## Setting the volume per atom of MgZn4O5 (Cm) by adjusting the biaxial strain in the (100) plane

Using r2SCAN in VASP 6.6.1, we look for the biaxial strain in the (100) plane that brings the volume per atom of MgZn4O5 (Cm) to 11.899 Å³, within 0.008 Å³. The set of possible runs is fixed: -0.5, 0, +0.5 and +1 %.

The first run, at 0 %, gives 11.849 Å³. As stretching a crystal usually gives it more volume, and the result so far is too low, +0.5 % is tried next. It yields 11.901 Å³.

That is within the tolerance, and the search is complete. By interpolation between the runs, exactly 11.899 Å³ would fall at about +0.481 %.